A search over crystals of space group I-42m for a chosen minimum optical phonon frequency

Our goal is a crystal with a minimum optical phonon frequency of 39 cm⁻¹, within 1 cm⁻¹, among 8 crystals of space group I-42m. With PET-OMAD-S in UPET 0.3.1, we calculate one candidate at a time until we find one. We can use the mean atomic mass, which is already known for all candidates, and which the table below lists.

```
candidate,mean atomic mass (u)
Cu2HgSiS4,60.5
Cs3TaO8,59.0
LiZn2InSe4,71.1
GaInCu2S4,55.0
TlCd2AgSe4,106.6
CdAg2SiSe4,84.0
ZnTl2GeSe4,107.8
ZnCu2SiSe4,67.1
```

Since earlier results for crystals of space group I-42m show that those with a higher mean atomic mass mostly have a lower minimum optical phonon frequency, we let the mean atomic mass guide our choice.

We begin the search with Cu2HgSiS4, obtaining a minimum optical phonon frequency of 43 cm⁻¹.

Because the value is above the target, we look for a higher mean atomic mass and take ZnCu2SiSe4 (67.1 u). Its result is 64 cm⁻¹.

The rule of thumb fails for ZnCu2SiSe4, whose result lies further from the target than before. The mean atomic mass alone does not settle the matter, and we carry on. Since we are above the target, the next candidate should have a higher mean atomic mass. We choose TlCd2AgSe4, whose mean atomic mass is 106.6 u, and get 39 cm⁻¹.

This matches the target of 39 cm⁻¹, so the search stops after three runs.